## Search over strain along [0001] under uniaxial stress for the Fermi velocity of MnTe (NiAs type)

Target: a Fermi velocity of 2.895 ×10⁵ m/s for MnTe (NiAs type), within 0.005 ×10⁵ m/s. Setting varied: strain along [0001] under uniaxial stress. Method: LDA in GPAW. The structures used here come from an earlier relaxation with PBE. Values are available at -4.5, -3, -1.5 and 0 %. Other settings have no entries.

We start at 0 %. This gives 2.986 ×10⁵ m/s. At the end setting of the first run, the value was too high. So the search can only move one way. −1.5 % comes next, with a result of 2.971 ×10⁵ m/s. This is closer, but not close enough. We go further, to −3 %. The result is 2.948 ×10⁵ m/s. The last step went the right way but not far enough. The next run is at −4.5 %, further on. It gives 2.894 ×10⁵ m/s. The result is within the tolerance, so no further run is needed.